Which of 10 crystals of two elements has a mean nearest-neighbour distance of 2.657 Å, within 0.020 Å? To find out, the mean nearest-neighbour distance was calculated for one candidate after another with r2SCAN+SOC in the unnamed code. The following table lists the known mean atomic mass of each candidate.

```
candidate	mean atomic mass (u)
Hf6Ta (I4/mmm)	178.8
AlNi (P2_13)	42.8
Ti4C3 (Cmmm)	32.5
CuPt3 (P4/mmm)	162.2
NbN (WC type)	53.5
ScS (rock salt)	38.5
AlRu5 (P-62m)	88.7
TiTa (Cmmm)	114.4
Al2Ru (Fddd)	51.7
Ni3Ge (P6_3/mmc)	62.2
```

In earlier results for crystals of two elements, the mean atomic mass and the mean nearest-neighbour distance mostly rise together, with a higher mean atomic mass going with a larger mean nearest-neighbour distance, and this guided the choice.

For the first candidate, Hf6Ta, the mean nearest-neighbour distance is 3.100 Å. The value is above the target, so the next candidate has a lower mean atomic mass. This is TiTa (114.4 u), which gives 2.828 Å. Based on a straight line through the last two results, the mean atomic mass needed is about 73.9 u. The closest remaining candidate is Ni3Ge (62.2 u), giving 2.484 Å. The last two results give a linear estimate of about 88.5 u for the mean atomic mass. Among those left, AlRu5 comes nearest at 88.7 u, and its result is 2.660 Å. This is within the tolerance, so this crystal is the one that was being looked for.